Objective: identify which of 11 single layers has an electron affinity of 1.994 eV, within 0.070 eV. The electron affinity is calculated with r2SCAN+rVV10 in VASP, one candidate at a time. The geometries used here come from an earlier relaxation with PBE+D3(BJ).

Band gap for each candidate, from earlier calculations:

| candidate | band gap (eV) |
|---|---|
| Pt2SnSe6 | 1.2 |
| Hf2SeS3 | 1.2 |
| AlCl3 | 6.3 |
| HfBrN | 2.3 |
| Ga2InSe2S | 2.3 |
| SnPbI6 | 1.0 |
| Al2SeS | 2.4 |
| ZrHfS4 | 1.4 |
| PbI2 | 3.0 |
| MnS2 | 0.8 |
| Bi3SbTe6 | 1.2 |

Among single layers, band gap and electron affinity mostly move in opposite directions in earlier results: a larger band gap goes with a smaller electron affinity. The search uses this. The first candidate is Pt2SnSe6, with an electron affinity of 4.532 eV. To bring the value down, a crystal with a larger band gap is taken: AlCl3, at 6.3 eV. Its result is 2.022 eV. This crystal satisfies the requirement, so no further candidates are checked. Total: two runs.